# A prescribed minimum direct gap for SnS2 (P6_3mc) and the number of layers required to reach it

Calculations with revPBE+D3(BJ), performed with CP2K 2026.2, are used to establish at which number of layers the minimum direct gap of SnS2 (P6_3mc) comes to 1.9 eV within 0.1 eV. The settings open to calculation are restricted to 1, 2, 3 and 5 layers.

A value of 1.3 eV results from the first run, at 5 layers.

The first run was made at the outermost setting available, and the value it gave lies below the target. Only settings on one side therefore remain, and the next run is made at 2 layers, which gives 1.6 eV.

Although the value moved towards the target, it did not reach it. The setting is therefore taken further, to 1 layer, which gives 1.9 eV.

With this result the target of 1.9 eV is reached within the tolerance, and the search is ended.